I ask which of 17 crystals that contain selenium has a minimum direct gap of 0.544 eV, within 0.050 eV, and calculate the minimum direct gap for one candidate at a time with GFN1-xTB in tblite 0.8.0. From earlier calculations, the candidates have the mean nearest-neighbour distances shown here.

| candidate | structure | mean nearest-neighbour distance (Å) |
|---|---|---|
| W2SeS3 | Cm | 2.4310 |
| WMo3TeSe7 | P3m1 | 2.5745 |
| W3MoSe2S6 | P3m1 | 2.4432 |
| ZrSeS | Cm | 2.5704 |
| W3SeS5 | Cm | 2.4266 |
| WMoSeS3 | Pm | 2.4391 |
| W2SeS3 | R3m | 2.4355 |
| ZrSe2 | P2_1/c | 2.6620 |
| Zr3HfSe8 | P-43m | 2.6785 |
| ZrSe2 | I4_1/amd | 2.6210 |
| W3MoSe4S4 | Pmm2 | 2.4709 |
| W3MoSe2S6 | Imm2 | 2.4338 |
| W3MoSe3S5 | Pm | 2.4447 |
| WMoSe4 | P-3m1 | 2.5467 |
| W2Mo2SeS7 | P3m1 | 2.4417 |
| W4SeS7 | P3m1 | 2.4258 |
| W4Se7S | P3m1 | 2.5029 |

The choice is guided by a trend seen earlier for crystals that contain selenium. Where the mean nearest-neighbour distance is larger, the minimum direct gap is mostly smaller.

1. A first calculation, for W2Mo2SeS7, gives a minimum direct gap of 1.273 eV.
2. The value exceeds the target. Next comes WMo3TeSe7, with a larger mean nearest-neighbour distance of 2.5745 Å, and it gives 1.300 eV.
3. With WMo3TeSe7 the value moved the wrong way, which shows that mean nearest-neighbour distance is not the only factor. I carry on. Since the result lies above the target, I choose a candidate with a larger mean nearest-neighbour distance. It is Zr3HfSe8 (2.6785 Å), and the result is 0.476 eV.
4. The linear estimate through the last two points is a mean nearest-neighbour distance of 2.6699 Å. The nearest candidate still open is ZrSe2 (P2_1/c), with 2.6620 Å. The result is 0.577 eV.

So this is the crystal the search was meant to find.